### Among crystals of space group Pmm2 that contain selenium: a crystal with a target lattice parameter c

Which of 8 crystals of space group Pmm2 that contain selenium has a lattice parameter c of 6.2924 Å, within 0.0200 Å? This is found by calculations with LAK in VASP, one candidate at a time.

The table below gives the known mean atomic mass of every candidate.

| candidate | mean atomic mass (u) |
|---|---|
| MgHgTeSe | 108 |
| CdHgTeSe | 130 |
| ZnCdSeS | 72 |
| MgZn3Se4 | 67 |
| MgZnTeSe | 74 |
| CdPbSeS | 108 |
| CdHgSeS | 106 |
| MgCdSeS | 62 |

Earlier results for crystals of space group Pmm2 that contain selenium show that those with a higher mean atomic mass mostly have a larger lattice parameter c. This is used to guide the choice.

A first calculation is made for ZnCdSeS. It gives 5.9069 Å. This is too low. So a crystal with a higher mean atomic mass is taken next: CdHgSeS, with 106 u. It gives 6.1301 Å. The result is too low. A higher mean atomic mass is therefore sought. CdHgTeSe is chosen (130 u), and it gives 6.4714 Å. This is too high. So a crystal with a lower mean atomic mass is taken next: MgHgTeSe, with 108 u. It gives 6.2928 Å. This crystal is accordingly the one looked for, and no further crystals are examined.